The aim is to find the biaxial strain in the (10-10) plane at which the volume per atom of SiGe (P6_3mc) equals 21.056 Å³ to within 0.020 Å³. Calculations were performed with PBEsol in the unnamed code. Within this data set, the setting takes the values -0.5, 0, +0.5 and +1 % only.

At +0.5 %, the first calculation yields 21.384 Å³. The value obtained so far is too high, and stretching a crystal usually gives it more volume. The search therefore moved to 0 %, where the result is 21.221 Å³. Drawing a straight line through the last two points places the target at about -0.51 %. The run at -0.5 %, the nearest available setting, gives 21.060 Å³. This is within the tolerance, and the search ends after three runs.